Searching crystals that contain hafnium for a chosen formation energy

Among 11 crystals that contain hafnium, we calculate the formation energy of one candidate at a time with r2SCAN in the unnamed plane-wave code, looking for one within 0.1000 eV/atom of -3.5469 eV/atom. What we already know is the mean atomic mass of each crystal:

| candidate | structure | mean atomic mass (u) |
|---|---|---|
| HfSnO4 | I4_1/a | 60 |
| HfCrCN | P3m1 | 64 |
| HfW2N | Cmmm | 140 |
| HfMoSi | Fmmm | 101 |
| HfGe2N4 | R3m | 54 |
| HfRuWC | P-6m2 | 119 |
| Zr3HfNb4N8 | P-6m2 | 58 |
| Hf2NbVO8 | I-4 | 52 |
| HfTiO4 | P2_1/m | 48 |
| HfTiS4 | P-4m2 | 59 |
| HfV3N4 | I4/mmm | 48 |

Previous results give us a rule of thumb for crystals that contain hafnium. When their mean atomic mass is higher, their formation energy is mostly higher too, and this guides the choice.

HfRuWC goes first, and its formation energy comes out at -0.3078 eV/atom.

The value lies above the target. A crystal with a lower mean atomic mass should help, so HfTiO4 (48 u) is next, giving -3.4998 eV/atom.

This crystal fits the target of -3.5469 eV/atom, and the search ends here.